## Determination of the pressure required for a target lattice parameter c in RbScTi2O6 (I-42m)

The pressure at which the lattice parameter c of RbScTi2O6 (I-42m) reaches 7.818 Å, within 0.003 Å, was determined from r2SCAN calculations performed with VASP. No runs are possible at settings other than 0, 2.5, 5 and 10 GPa.

At 0 GPa, a value of 7.853 Å was obtained. The value obtained so far was too high. Since pressure usually shortens the lattice parameters, the search moved to 2.5 GPa, which gave 7.837 Å. A straight line through the last two runs reaches the target at about 5.5 GPa. The nearest available setting, 5 GPa, gave 7.820 Å. The target of 7.818 Å is thus met within the tolerance, and the search was concluded after three runs.

The following table collects every run described in this section, in the sequence in which it was carried out.

```
pressure (GPa),c (Å)
0,7.853
2.5,7.837
5,7.820
```